Which of 11 crystals that contain arsenic has an elastic constant C33 of 222.3 GPa, within 4.0 GPa? To find out, we calculate the elastic constant C33 with MACE-MPA-0 in MACE, one candidate at a time.

We can start from earlier results, which give the following values of mean nearest-neighbour distance for the candidates.

| candidate | structure | mean nearest-neighbour distance (Å) |
|---|---|---|
| Ga8As4P3N | R3m | 2.294 |
| Li5TiAs2N | P4/mmm | 2.240 |
| In6As3P2N | P31m | 2.447 |
| Ga6AsN5 | P3m1 | 2.005 |
| LaLuBiAs | R3m | 3.017 |
| AgAsS2 | R-3m | 2.650 |
| In5Sb2As3 | I-4m2 | 2.742 |
| Al2InAs3 | P3m1 | 2.498 |
| GaIn4Sb3As2 | R3m | 2.718 |
| Na6BiAs | P4/mmm | 3.178 |
| MgHgGe2As4 | I-4 | 2.528 |

Past results for crystals that contain arsenic point the way, since a larger mean nearest-neighbour distance in these crystals has mostly come with a lower elastic constant C33.

Li5TiAs2N goes first, and its elastic constant C33 comes out at 160.8 GPa.

Since the value falls short, we look for a smaller mean nearest-neighbour distance and choose Ga6AsN5, with 2.005 Å. Its result is 222.2 GPa.

With this result, the search is over: this is the crystal we wanted, found after two runs.